Which of 13 crystals of two elements has a minimum optical phonon frequency of 48.09 cm⁻¹ within 7.00 cm⁻¹? To answer this, candidates were calculated one after another using PBEsol as implemented in VASP 6.6.1. The following table lists, for each candidate, the volume per atom established in earlier calculations.

| candidate | structure | volume per atom (Å³) |
|---|---|---|
| Si5C3 | P-43m | 12.48 |
| NaAg2 | cubic Laves | 20.14 |
| WMo2 | Fmmm | 15.40 |
| CdAu | NiAs type | 21.70 |
| NiO | P4_2/mmc | 9.60 |
| TaCu2 | P6/mmm | 13.36 |
| ReSb4 | P-1 | 26.03 |
| CdPb | WC type | 26.30 |
| BaMg4 | I4/mmm | 30.97 |
| Al5Ni | P2/m | 14.65 |
| Na3P | P6_3/mmc | 22.96 |
| Sn3Sb2 | P-3m1 | 29.84 |
| V2Co | antifluorite | 13.69 |

Previous results for crystals of two elements show a general tendency for the minimum optical phonon frequency to be lower when the volume per atom is larger, and candidates were chosen with this in mind.

1. The calculation for Al5Ni, the first candidate, gives 97.68 cm⁻¹.
2. Since the result is too high, a candidate with a larger volume per atom was selected, namely NaAg2 (20.14 Å³), which gives 64.58 cm⁻¹.
3. Joining the last two points by a straight line suggests a volume per atom of roughly 22.88 Å³. We therefore calculated Na3P (22.96 Å³), the closest of those left, obtaining 86.82 cm⁻¹.
4. For Na3P, the value departs from the target instead of approaching it. The volume per atom alone therefore does not account for the trend. Being above the target, this result points to a larger volume per atom. CdPb, with 26.30 Å³, was therefore calculated next and gives 34.36 cm⁻¹.
5. The last two results, connected by a straight line, point to a volume per atom of around 25.43 Å³. Of those remaining, ReSb4 lies nearest at 26.03 Å³ and yields 50.45 cm⁻¹.

Its value matches the target of 48.09 cm⁻¹ within the tolerance, so this is the crystal being looked for.